**How to screen crystals that contain sulfur for a target minimum direct gap**

In this example, the question is which of 13 crystals that contain sulfur has a minimum direct gap of 1.81 eV, within 0.08 eV. We calculate the minimum direct gap for one candidate at a time, using rev-vdW-DF2 in VASP 6.6.1.

Earlier calculations give the mean nearest-neighbour distance of each candidate, listed in the table below.

```
candidate,structure,mean nearest-neighbour distance (Å)
WMoS4,P-3m1,2.4129
H2SO4,P2_12_12_1,1.2075
W4Se5S3,Cm,2.4686
In2S3,R-3m,2.5950
InGeBiS4,R3m,2.6311
GeBiSbS4,Cm,2.6460
MgZnSeS,R3m,2.4054
Mo4Te5S3,Cm,2.5507
Ga4In4Se7S,Pm,2.5274
Sn3SO6,P2_1/m,1.8444
Pt2SnSe4S2,C2,2.4846
GeSnS2,Cmc2_1,2.4847
GeS2,P3_121,2.2521
```

What do earlier results for crystals that contain sulfur tell us? Mostly, a larger mean nearest-neighbour distance goes together with a smaller minimum direct gap, and we will let this guide the choice.

Starting with GeSnS2, the calculation yields 1.00 eV. This is too low, so a crystal with a smaller mean nearest-neighbour distance is taken next: GeS2, with 2.2521 Å. It gives 1.81 eV. This crystal matches the target, which ends the search after two runs.